In this section, the biaxial strain in the (001) plane was sought at which the density of SiGe2SnO8 (Cmm2) reached 6.020 g/cm³ to within 0.020 g/cm³. The runs were made with MACE-MPA-0+D3(BJ) in MACE 0.3.16. Only the settings -2, -1, 0, +1 and +2 % were open to calculation.

At 0 %, the first calculation yielded 5.939 g/cm³. Because stretching a crystal usually lowers its density, and the value up to this point was too low, -1 % was taken as the next setting. It yielded 6.020 g/cm³. This result met the target of 6.020 g/cm³ within the tolerance, which ended the search after two runs.